This search goes through 14 point defects in crystals that contain indium to find one whose gap between filled and empty levels is 1.608 eV, within 0.100 eV. Candidates are run one at a time with HISS in the unnamed plane-wave code. The table below lists the distance to the site's neighbours of every candidate, as known from earlier calculations.

```
candidate  crystal structure                      defect  mean distance to neighbours (Å)
In2CdO4               spinel                    12.5% Ga                            2.023
In2O3                   R-3c                      25% Li                            2.232
GaIn3Sb4               I-42m   B-doped, cell of 32 atoms                            2.347
InAgSe2                I-42d   S-doped, cell of 40 atoms                            2.525
In2Si2O7                C2/m  Ti-doped, cell of 44 atoms                            2.080
In7As4P3                  R3  Si-doped, cell of 28 atoms                            2.555
Na3InP2O8               C2/m   N-doped, cell of 42 atoms                            1.642
InAs             zinc blende                    12.5% Nb                            2.590
Mg2InPN4              Pmn2_1  Hg-doped, cell of 64 atoms                            2.306
CuInS2                 I-42d                      10% Ga                            2.292
InCuSe2                I-42d                      10% Sb                            2.752
Mg2InSbN4             Pmn2_1  Ag-doped, cell of 64 atoms                            2.241
In2S3                   R-3c  Fe-doped, cell of 40 atoms                            2.500
InGaZnO4                 R3m  As-doped, cell of 28 atoms                            2.252
```

Earlier results for point defects in crystals that contain indium show that those with a larger distance to the site's neighbours mostly have a smaller gap between filled and empty levels. This guides which candidate to try next.

1. First up is S-doped InAgSe2, with a result of 1.482 eV.
2. The target lies above this result, so the search continues with B-doped GaIn3Sb4, which has a smaller distance to the site's neighbours of 2.347 Å. It yields 0.789 eV.
3. The result for B-doped GaIn3Sb4 does not follow the rule of thumb and moves away from the target. We keep in mind that the distance to the site's neighbours is not the only factor and go on. Since the value is too low, we pick In2O3 with 25% Li, whose distance to the site's neighbours is smaller at 2.232 Å. The calculation gives 1.576 eV.

This is the crystal the search was looking for.